### A search through crystals that contain zirconium for a given density

The task is to find a crystal among 14 crystals that contain zirconium whose density is 7.548 g/cm³. A deviation of 0.300 g/cm³ is allowed. We calculate one candidate after another with EAM in LAMMPS 22 Jul 2025.

We already have the mean atomic mass of each candidate. The table shows these values.

```
candidate         mean atomic mass (u)
Zr2Al (I4/mcm)                   69.81
ZrAl (WC type)                   59.10
ZrTa2 (I4/mmm)                  151.04
Zr2Pd (I4/mmm)                   96.29
Zr2Ta3 (R-3m)                   145.06
Zr4CoAg (I422)                   88.62
ZrAlCu (Imma)                    60.58
Zr2FePt3 (R-3m)                 137.26
ZrAlFe4 (F-43m)                  56.93
Zr2Cu (C2/m)                     82.00
Zr2FeCu3 (R-3m)                  71.49
Zr3Al (P6_3/mmc)                 75.16
Zr2TiAl (R-3m)                   64.32
ZrPt8 (I4/mmm)                  183.54
```

Earlier results for crystals that contain zirconium show a trend. Those with a higher mean atomic mass mostly have a higher density. We use this to choose the next candidate. We begin with Zr2FePt3, which gives 13.630 g/cm³. We are above the target. Next is Zr3Al, with a lower mean atomic mass of 75.16 u. Its result is 5.587 g/cm³. The last two results give a linear estimate. The target should lie at a mean atomic mass of about 90.30 u. Among those left, Zr4CoAg is closest at 88.62 u. It yields 7.377 g/cm³. This is the crystal we were looking for. The search stops here.